## Searching crystals that contain indium for a target band gap

The aim is to find, among 11 crystals that contain indium, a crystal whose band gap is 1.30 eV within 0.07 eV. Each candidate is calculated in turn with LDA in CP2K. The calculations start from structures already relaxed with PBE.

The table gives the mean atomic mass, already known, for every candidate.

| candidate | structure | mean atomic mass (u) |
|---|---|---|
| GaInCdO4 | Imma | 52 |
| Y2AlIn2N5 | Imm2 | 50 |
| InN | zinc blende | 64 |
| AlIn2N3 | Cmc2_1 | 50 |
| YIn3N4 | C2/m | 61 |
| MnAlInCo | Imma | 64 |
| Al3In2N5 | R-3m | 38 |
| LaInCu2O4 | C2/m | 56 |
| ScIn3O6 | R3 | 49 |
| Zr4AlInC2 | P-6m2 | 66 |
| AlIn2AsP2 | P3m1 | 66 |

Earlier results for crystals that contain indium show that those with a higher mean atomic mass mostly have a smaller band gap, and this guides the choice. First up is MnAlInCo, with a result of 0.00 eV. That is too low, so a crystal with a lower mean atomic mass comes next: ScIn3O6, with 49 u. It gives 1.83 eV. A linear estimate puts the target near a mean atomic mass of 53 u, so GaInCdO4, the nearest remaining at 52 u, comes next. The result is 0.86 eV. Too low, so the search moves to a lower mean atomic mass. Y2AlIn2N5, at 50 u, gives 1.30 eV. It is therefore the crystal that was sought, and no further candidates need checking.